# Workflow record: mean nearest-neighbour distance of K3Sb (P6_3/mmc) controlled by pressure

For K3Sb (P6_3/mmc), the pressure was sought at which the mean nearest-neighbour distance equalled 3.40 Å to within 0.01 Å. The runs used PET-OMAD-S in UPET. Only the settings 0, 1, 2 and 4 GPa were available for the runs.

The first run, at 0 GPa, gave 3.50 Å. The current value was too high, and pressure usually brings the atoms closer together. Accordingly, 2 GPa was chosen as the next setting. Its run gave 3.36 Å. The last two runs, joined by a straight line, pointed to about 1.4 GPa. At 1 GPa, the closest available setting, the result was 3.42 Å. No available setting met the tolerance. Settings 1 GPa and 2 GPa were neighbours whose results bracketed the target of 3.40 Å, yet both fell outside the tolerance. The closest result, 3.42 Å, came from 1 GPa. Linear interpolation between them placed the target at about 1.3 GPa.